For Ti (fcc), I searched for the thickness of a film with (110) faces that gives a mean nearest-neighbour distance of 2.688 Å within 0.006 Å, using WC in SIESTA. The setting can only take the values 5.7, 10, 14.3 and 18.6 Å.

I began at 10 Å and got 2.768 Å. Above the target, and one run cannot tell which way to move. At 5.7 Å: 2.690 Å. That is close enough to 2.688 Å to be within the tolerance, so no further runs are needed.